Sought here is the share of S replaced by Se at which Cd2TeS (P3m1) attains a mean nearest-neighbour distance of 2.62 Å, within 0.01 Å, as calculated with PET-MAD-S 1.6 in UPET. At present, runs can be set up at 0, 25, 50, 75 and 100 % only.

Starting at 25 %, the calculation yields 2.64 Å.

One run leaves the direction open, and the value is too high. The second run, at 50 %, gives 2.65 Å.

At 0 %, on the opposite side, the result is 2.62 Å.

Since the result falls within the tolerance of the target, the search ends.